**Share of O replaced by S as a handle on the mean nearest-neighbour distance of Ag2O (Pn-3m)**

Which share of O replaced by S gives Ag2O (Pn-3m) a mean nearest-neighbour distance of 2.1157 Å, within 0.0070 Å? Calculations with PBE in the unnamed plane-wave code will tell us. Before guessing, remember that the setting can only be 0, 25, 50, 75 and 100 %, because those are the runs we are able to do.

First we try 0 %, which gives 2.0838 Å. Because the first run used an extreme setting and undershot, every remaining candidate lies on the same side. Next up is 25 %, and it comes out at 2.1174 Å. This one meets the target, since 25 % gives 2.1174 Å, and we needed two runs to get there. An interpolation between the runs gives about 23.7 % as the setting for exactly 2.1157 Å.